This search finds the biaxial strain in the (111) plane for which the minimum direct gap of AlP (zinc blende) equals 4.347 eV within 0.010 eV. Calculations: MGGAC, VASP. Before the calculations, the structures were relaxed with r2SCAN. Calculations exist for -2.4, -1.6, -0.8 and 0 % and for no other settings.

We start at 0 %. The result is 4.474 eV. After a first run at the end of the range that came out too high, only one direction is left. -1.6 % gives 4.353 eV. The result meets the tolerance. We stop here.